Calculations with PET-OMat-S in UPET are performed on one candidate at a time to find which of 11 crystals of space group P3m1 has a transverse speed of sound of 2.48 km/s, within 0.08 km/s.

The table below lists the known mean atomic mass of each candidate.

```
candidate    mean atomic mass (u)
TiVC                        36.94
Al2BAs2P                    40.93
Ni7Si2Ge2                   55.66
HfTa2CrN4                   81.05
Mg2Zn2TeS3                  50.39
TiAlInP3                    47.10
ZnCdTe2                    108.25
In5Ni2Ag2Bi                111.62
Cd2AsCl                     83.80
Si5Ge5Pb2                   76.50
GePb3C2                    119.71
```

For crystals of space group P3m1, it is known from earlier results that the transverse speed of sound is mostly lower where the mean atomic mass is higher. This relation served as a guide in the search.

A value of 1.74 km/s is found for the first candidate, ZnCdTe2. To raise the result, a crystal with a lower mean atomic mass is selected: HfTa2CrN4 (81.05 u). Its calculation yields 2.18 km/s. A straight line through the last two results places the target at a mean atomic mass of about 62.50 u. Of the remaining candidates, Ni7Si2Ge2 comes nearest (55.66 u) and gives 2.32 km/s. The result lies below the target. Accordingly, Mg2Zn2TeS3, whose mean atomic mass of 50.39 u is lower, is calculated next and gives 2.48 km/s. This crystal meets the target within the tolerance and is thus the one being looked for.